The aim is to find, among 14 crystals of three elements, one with an electronic permittivity of 5.76, within 0.10. Candidates are calculated one by one with r2SCAN+D3(BJ)-ATM in the unnamed code. The crystal structures had been relaxed beforehand with r2SCAN.

Earlier calculations give the band gap of each candidate:

```
candidate         band gap (eV)
Sr3Ta2O8 (R-3m)            4.88
Ba3Ta2O8 (R-3m)            5.22
Na2SeO4 (Fddd)             4.38
HfTi3O8 (C222)             2.68
InAgS2 (R-3m)              1.42
Zn2SeS (I-42d)             2.24
AcClO (P4/nmm)             4.84
MgZnO2 (Pmc2_1)            2.66
Zr3HfO8 (C222)             4.58
HfSn3O8 (P2)               3.03
Zr3HfO8 (P1)               4.43
Mg2SeS (I-42d)             3.63
Sc2Ge2O7 (C2/m)            5.07
Ga2TeS2 (I4_1md)           2.48
```

The choice follows a trend seen in earlier results for crystals of three elements: where the band gap is larger, the electronic permittivity is mostly lower.

First calculated: Zr3HfO8 (P1), at 4.96. The result falls short of the target. Next is a crystal with a smaller band gap, Mg2SeS (3.63 eV), which gives 4.01. The result for Mg2SeS moved away from the target, against the rule of thumb. Band gap alone does not decide the outcome. The search continues. To bring the value up, Zn2SeS is taken next, with a smaller band gap of 2.24 eV. It gives 5.91. Linear estimate: band gap about 2.35 eV. Nearest remaining candidate: Ga2TeS2, at 2.48 eV. Result: 5.83. This is the crystal sought, and the search ends.